## How the pressure sets the mean nearest-neighbour distance of YAl2 (cubic Laves)

Our target is a mean nearest-neighbour distance of 2.913 Å for YAl2 (cubic Laves), within 0.001 Å, and the setting to vary is the pressure. Each run is an r2SCAN calculation in VASP. The choice is limited, as the calculations can be carried out only at 0, 0.5, 1 and 2 GPa.

The opening run is made at 0 GPa and returns 2.935 Å.

Because pressure usually brings the atoms closer together, a value that is too high points towards 1 GPa. Running that setting yields 2.924 Å.

Drawing a straight line through the two most recent results puts the target near 2.00 GPa. We run at 2 GPa, the closest setting on offer, and get 2.913 Å.

Close enough to the target of 2.913 Å, that result ends the search.